Which of 13 crystals that contain oxygen had a refractive index of 1.87, within 0.03? To find out, we calculated the refractive index of one candidate at a time, using LDA in Quantum ESPRESSO 7.5. We began by looking up the minimum direct gap of each candidate, which earlier calculations had already provided. These values are collected here.

```
candidate	minimum direct gap (eV)
BaSrHfTiO6 (Pmm2)	2.606
BaSrTi2O6 (Fm-3m)	1.817
TiO2 (P4_2/mnm)	1.853
Mg2SiGeO6 (R3)	5.101
TiO2 (I4_1/amd)	2.432
KLaO2 (R-3m)	3.602
HfPbO3 (cubic perovskite)	2.394
MgSnO3 (R-3)	3.084
Mg2ZnO3 (P-3m1)	3.464
Mg5ZnO6 (P-3m1)	3.751
CsTaO3 (cubic perovskite)	1.765
LiHO (P4/nmm)	4.232
BeO (P4_2/mnm)	7.564
```

Among crystals that contain oxygen, a larger minimum direct gap had mostly gone together with a lower refractive index in earlier results. This pattern helped us decide which candidate to try.

We began with KLaO2 and obtained a refractive index of 1.94. The result was above the target. We therefore picked Mg5ZnO6, with a larger minimum direct gap of 3.751 eV, and got 1.85. The value lay within the tolerance, so this crystal was the one, and the search was complete after two runs.